Searching among crystals that contain cobalt for a wanted maximum atomic spin moment

The task is to find, among 15 crystals that contain cobalt, one whose maximum atomic spin moment is 0.66 μB, within 0.07 μB. Candidates are calculated one after another with PBE in VASP 6.6.1. From earlier calculations, the volume per atom of each candidate is already known:

```
candidate    structure  volume per atom (Å³)
Al3Co2Cu          C2/m                 12.74
Sc2VCo2Si3        Cmcm                 14.73
ZrTiFeCo3        P-3m1                 13.19
Sr2CoReO6         I4/m                 12.56
CoAg              Pmma                 14.61
CoAg            P4/mmm                 14.51
Fe2CoB             I-4                  9.56
CaMg4Co           Cmmm                 22.06
CrCo3C3       P6_3/mmc                  9.02
Na2CoPb2      I4_1/amd                 25.32
CoPb3Sb       P4_2/mnm                 25.89
MnFe2Co2Ni7       Pmmm                 11.19
LaCo2P2         I4/mmm                 15.99
CoNi2Pt           P4mm                 12.25
Co2Ni2Cu3Pd       Pmm2                 11.90
```

Among crystals that contain cobalt, a larger volume per atom has mostly gone with a smaller maximum atomic spin moment in earlier results, and this guides which candidate we try. The calculation for CoAg (Pmma), our first candidate, gives a maximum atomic spin moment of 1.80 μB. The value is above the target. A larger volume per atom is therefore sought, and CaMg4Co (22.06 Å³) is calculated next, giving 0.67 μB. This crystal meets the target, and the search ends after two runs.